Identification of a crystal with a specified bulk modulus among crystals with the Heusler structure

The task was to find which of 10 crystals with the Heusler structure has a bulk modulus of 90.1 GPa, within 5.0 GPa. The bulk modulus was calculated for one candidate at a time with PET-MAD-S 1.6 in UPET. Values of mean nearest-neighbour distance for all candidates, taken from previous calculations, were as follows.

| candidate | mean nearest-neighbour distance (Å) |
|---|---|
| TiNbMo2 | 2.78 |
| RuWGe2 | 2.65 |
| LiIn2Pt | 2.83 |
| Hf2AlCu | 2.84 |
| LiIn2Ru | 2.80 |
| ScAuHg2 | 2.96 |
| Cu2AgSn | 2.73 |
| NbWMo2 | 2.77 |
| RuWMo2 | 2.71 |
| IrWGe2 | 2.66 |

For crystals with the Heusler structure, earlier results indicated that the bulk modulus was mostly lower where the mean nearest-neighbour distance was larger. The search made use of this.

1. The first candidate was Hf2AlCu, with a bulk modulus of 117.9 GPa.
2. Since the value exceeded the target, ScAuHg2 was chosen for its larger mean nearest-neighbour distance of 2.96 Å. The result was 86.6 GPa.

The result met the target of 90.1 GPa within the tolerance, so this was the crystal being sought.